The task is to find a crystal with a Young's modulus of 36 GPa, within 2 GPa. There are 10 crystals that contain caesium to choose from. We calculate them one by one with PET-MAD-S 1.6 in UPET. Below is the formation energy of each candidate, as found in earlier calculations.

\begin{tabular}{lr}
\hline
candidate & formation energy (eV/atom) \\
\hline
CsPbICl2 (Pmmm) & -1.600 \\
Cs2BiSbTe4 (C2/m) & -0.690 \\
Cs2PtCl6 (Fm-3m) & -1.537 \\
CsCdCl3 (cubic perovskite) & -1.801 \\
Cs2MgZnF6 (Fm-3m) & -3.125 \\
CsGeI2F (P4/mmm) & -1.485 \\
Cs2Cd2Br3Cl3 (R-3m) & -1.688 \\
Cs2ScAgCl6 (P4/mmm) & -2.052 \\
Cs2CdPbF6 (R-3m) & -2.737 \\
Cs2GeSnI6 (P4/mmm) & -1.132 \\
\hline
\end{tabular}

We choose the next candidate with a rule from earlier results. For crystals that contain caesium, the Young's modulus is mostly lower when the formation energy is higher. We begin with Cs2GeSnI6 and obtain 24 GPa. The value is below the target. Next comes CsGeI2F, whose formation energy is lower at −1.485 eV/atom. The result is 37 GPa. So this is the crystal we were looking for.